Our target is a mean nearest-neighbour distance of 1.9157 Å for Si6GeC5 (Cm), with a tolerance of 0.0010 Å. The setting we vary is the biaxial strain in the (001) plane, and each run uses PET-OMAD-S in UPET. Only the settings -1.2, 0, +1.2 and +2.4 % can be used for runs.

Our first setting is 0 %. The result is 1.9261 Å.

The current value is too high. Since stretching a crystal usually moves its atoms apart, the next setting has to lie on the side that corrects this, which is −1.2 %. It gives 1.9160 Å.

That is close enough to 1.9157 Å to fall within the tolerance, and the search stops after two runs.